Calculations with PET-OMAD-S in UPET are used to find the strain along [11-20] under uniaxial stress at which Fe (hcp) attains a density of 9.38 g/cm³, to within 0.01 g/cm³. Runs can be carried out at -3, -1.5, 0, +1.5 and +3 %, and at no other setting.

Starting at 0 %, the calculation returns 9.45 g/cm³.

The value obtained so far is too high. Since stretching a crystal usually lowers its density, the next run uses +1.5 %, which gives 9.38 g/cm³. This value lies within the tolerance of the target, so the search stops here.